The minimum direct gap of 12 crystals of three elements is calculated one candidate at a time, with PBE in CP2K, until one reaches 3.731 eV within 0.100 eV. All calculations used structures relaxed earlier with PBEsol. The mean atomic mass of each candidate is already known:

```
candidate                  mean atomic mass (u)
Ba3Pb2O7 (I4/mmm)                         78.20
Sr3TeO6 (R-3)                             48.65
BaZrO3 (cubic perovskite)                 55.31
GeSnTe2 (Cm)                             111.63
Si3GeO8 (Cm)                              23.74
ZrSi3O8 (Pm)                              25.29
Cd2Sb2O7 (Fd-3m)                          52.76
Si3Ge2C5 (R3m)                            28.96
FeAsS (P2_1/c)                            54.28
Ba4HfO6 (R-3c)                            74.89
SiGeO4 (P-3m1)                            27.45
BaCu2O2 (I4_1/amd)                        59.28
```

Among crystals of three elements, those with a higher mean atomic mass have mostly had a smaller minimum direct gap in earlier results, and the search uses this.

FeAsS is calculated first and gives 0.961 eV.

The value lies below the target, so Si3GeO8 is chosen for its lower mean atomic mass, 23.74 u. It yields 4.996 eV.

Following a linear estimate, the target should lie at a mean atomic mass of about 33.31 u. No remaining crystal is closer to this than Si3Ge2C5, at 28.96 u. Its result is 2.136 eV.

The result lies below the target, so ZrSi3O8 is tried next, as its mean atomic mass is lower (25.29 u). It gives 4.020 eV.

This is too high, so the next candidate has a higher mean atomic mass: SiGeO4, with 27.45 u. It gives 3.686 eV.

This meets the target within the tolerance, so the search ends here with this crystal.